Calculations with r2SCAN, carried out in the unnamed code, are used to find the biaxial strain in the (001) plane at which BaSrZr2O6 (Pmm2) has a mean nearest-neighbour distance of 2.22 Å, to within 0.01 Å. At settings other than -1.5, -0.75, 0, +0.75 and +1.5 %, no runs could be done.

At +0.75 %, the first calculation yields 2.25 Å. It is known that stretching a crystal usually moves its atoms apart. With the current value too high, the search therefore moves to 0 %, where the result is 2.24 Å. A linear estimate from the last two results places the target near -1.50 %. The run is made at -1.5 %, the closest available setting, and yields 2.20 Å. A straight line through the last two runs reaches the target at about -0.75 %. The nearest available setting is -0.75 %, which gives 2.22 Å. With 2.22 Å at -0.75 %, the target of 2.22 Å is met.